# Search among crystals of space group P6_3/mmc for a given minimum direct gap

Aim: find which of 10 crystals of space group P6_3/mmc has a minimum direct gap of 3.405 eV, within 0.100 eV. The minimum direct gap is calculated with optB88-vdW in SIESTA 5.4.2, one candidate at a time.

The mean nearest-neighbour distance of every candidate is known from earlier calculations:

| candidate | mean nearest-neighbour distance (Å) |
|---|---|
| WO2 | 2.06 |
| YAlO3 | 1.95 |
| AsF5 | 1.74 |
| ScN | 2.15 |
| GaP | 2.28 |
| WS2 | 2.44 |
| SbF5 | 1.91 |
| BiF5 | 2.02 |
| MoS2 | 2.43 |
| MoTe2 | 2.77 |

For crystals of space group P6_3/mmc, earlier results link mean nearest-neighbour distance and minimum direct gap. A larger mean nearest-neighbour distance mostly comes with a smaller minimum direct gap. The choice below follows this. AsF5 is calculated first. The minimum direct gap is 3.902 eV. Too high. So the next candidate has a larger mean nearest-neighbour distance. This is SbF5, at 1.91 Å. Result: 3.348 eV. It meets the target of 3.405 eV within the tolerance. The search stops after two runs.